Reaching a chosen lattice parameter c in Al2O3 (R3m) by adjusting share of Al replaced by Ga

Our aim is to tune the share of Al replaced by Ga until the lattice parameter c of Al2O3 (R3m) equals 17.4168 Å within 0.0300 Å, with every step computed using PBEsol in VASP. For this question we are restricted to runs at 0, 25, 50, 75 and 100 %.

At 50 %, the initial run gives a value of 17.6182 Å. The value so far lies above the target. Since one run cannot show the direction to go, we try 0 % next and obtain 17.3185 Å. Drawing a straight line through the two latest results, we expect the target near 16 %. We therefore run at 25 %, the closest setting available, and obtain 17.4197 Å. This meets the target of 17.4168 Å within the tolerance, and so the search is finished.